Screening crystals that contain oxygen by elastic constant C11

Here we search 11 crystals that contain oxygen for an elastic constant C11 of 43.4 GPa, to within 10.0 GPa. Each candidate is calculated in turn with PBEsol, using Quantum ESPRESSO.

For every candidate, earlier calculations provide the formation energy, listed below.

| candidate | formation energy (eV/atom) |
|---|---|
| MgZnO2 (P-6m2) | -2.0712 |
| Na2InH4ClO4 (P4/nmm) | -1.3915 |
| Sr2InSbO6 (P4/mmm) | -2.1366 |
| Sr2TiO4 (I4/mmm) | -3.1759 |
| RbClO4 (P4_2/nmc) | -0.7728 |
| Mg3ZnO4 (Pm-3m) | -2.4356 |
| InHgO (P4/mmm) | -0.1377 |
| Li3VO4 (I-42m) | -2.4047 |
| Sr2TaAlO6 (Fm-3m) | -3.1843 |
| ZnSO4 (F-43m) | -1.4349 |
| ZnGeO3 (R-3) | -1.6584 |

Previous results for crystals that contain oxygen point to a simple pattern. Where the formation energy is higher, the elastic constant C11 is mostly lower, and the search follows that. We start with Mg3ZnO4. Its elastic constant C11 comes out at 284.8 GPa. The result is above the target. Moving to a higher formation energy, we try RbClO4 (-0.7728 eV/atom), which gives 26.9 GPa. Since the value falls short, we turn to Na2InH4ClO4, with a lower formation energy of -1.3915 eV/atom. The result is 42.7 GPa. This crystal meets the target, so the search is done.